Biaxial strain in the (0001) plane as a handle on the mean nearest-neighbour distance of Nb3WS8 (P-6m2)

For Nb3WS8 (P-6m2), the task is to tune the biaxial strain in the (0001) plane until the mean nearest-neighbour distance is 2.4429 Å to within 0.0010 Å. The calculations were done with PBE+D3(BJ) in VASP. Runs are limited to -1, 0, +1 and +2 %, and no other settings are available.

I started at 0 % and got 2.4495 Å.

As the value is too high and stretching a crystal usually moves its atoms apart, the search shifts to -1 %. That run gave 2.4426 Å. That sits within the tolerance of the target, so no further runs are needed. Total: two runs.